Calculations with PBEsol, performed in the unnamed plane-wave code, are used to determine the biaxial strain in the (0001) plane at which PdTe2 (CdI2 type) attains a density of 8.18 g/cm³, within 0.01 g/cm³. The admissible settings for a run are limited to 0, +1, +2 and +3 %.

At +1 %, the first run yields 8.31 g/cm³. At this stage the result was too high. It is known that stretching a crystal usually lowers its density. Accordingly, the search moved to +3 %, where the calculated value was 8.18 g/cm³. This result lies within the tolerance, and the search ended.